Using DSH in VASP 6.6.1, we looked for the pressure at which the minimum direct gap of CdCu2SiSe2S2 (Fmm2) equals 2.393 eV to within 0.005 eV. The geometries were taken from an earlier relaxation with HSE06. The settings open to us are 0, 0.5, 1 and 2 GPa, and no runs are possible in between.

A first run at 0 GPa comes out at 2.368 eV. Since the extreme setting we began with gave a value that was too low, the search could only proceed in one direction. Running 0.5 GPa next gave 2.383 eV. The linear estimate from the last two runs is about 0.83 GPa. The closest setting we can use is 1 GPa, which yields 2.406 eV. No available setting gives a result within the tolerance. The target, 2.393 eV, falls between what 0.5 GPa and 1 GPa produce, and these two are neighbours in the range. Of them, 0.5 GPa comes closest at 2.383 eV. Interpolating linearly between the two results puts the target at roughly 0.72 GPa.

Here is the full list of runs from this page, kept in the order we ran them.

| pressure (GPa) | minimum direct gap (eV) |
|---|---|
| 0 | 2.368 |
| 0.5 | 2.383 |
| 1 | 2.406 |